For In8Te2Se3S3 (P3m1), the question was at which strain along [1-100] under uniaxial stress its mean nearest-neighbour distance would equal 2.6656 Å, within 0.0006 Å. It was answered with PBE+D3(BJ) calculations run in VASP 6.6.1. Only -1.6, -0.8, 0, +0.8 and +1.6 % were available as settings for the runs.

The first run, at 0 %, gave 2.6641 Å.

At this point the result was too low. It is known that stretching a crystal usually moves its atoms apart, so the search moved to +0.8 %. This gave 2.6655 Å. This met the target within the tolerance. In all, two runs were made.